# Strain along [0001] under uniaxial stress as a means of setting the uniaxial stress of TaNb4N5 (P-6m2)

For TaNb4N5 (P-6m2), the strain along [0001] under uniaxial stress is sought that yields a uniaxial stress of 5.9 GPa, with a tolerance of 1.0 GPa. Answers are obtained from PET-OMAD-S calculations carried out with UPET. In the present work, only the settings -2, -1, +1 and +2 % were accessible to calculation.

A first calculation is made at −1 %, giving −5.9 GPa. The value obtained so far is too low. Since more stretching needs more tensile stress, the next run used +2 %, which gave 12.3 GPa.

The straight line through the preceding two runs meets the target at roughly +0.9 %. At the nearest available setting, +1 %, the result is 6.3 GPa. This falls within the tolerance, and the search is accordingly concluded.